The task is to find the biaxial strain in the (001) plane at which LaSb (rock salt) has a density of 6.105 g/cm³, within 0.008 g/cm³. For this, calculations are made with PBE in the unnamed plane-wave code. For this question, the settings at which runs can be carried out are 0, +0.5, +1 and +1.5 %, and no others.

First, the calculation is run at 0 %, giving 6.163 g/cm³. The result obtained so far is too high. This can be corrected by using the fact that stretching a crystal usually lowers its density. On that basis +1 % is chosen, giving 6.056 g/cm³. A linear estimate from the last two runs puts the target at about +0.54 %. Since the nearest setting that can be used is +0.5 %, the next run is made there. It gives 6.109 g/cm³. The result is close enough to the target, 6.105 g/cm³, and no further runs are needed. In total, three runs were made.